The task is to find the biaxial strain in the (110) plane at which ZrTi3O8 (P-4m2) has a minimum direct gap of 3.61 eV, within 0.01 eV. The calculations use HSE06 in VASP. The structures were not relaxed with the method used here. They were relaxed with r2SCAN first. Runs are possible only at -3.6, -2.4, -1.2 and 0 %.

At 0 %, the first calculation gives 3.73 eV.

At the extreme setting of the first run, the value is too high. This leaves settings on one side only. The search moves to −2.4 %. It gives 3.66 eV.

Joined by a straight line, the last two runs reach the target at about −4.1 %. So the next run is at −3.6 %, the nearest setting available. It gives 3.61 eV.

This meets the target of 3.61 eV. The search took three runs.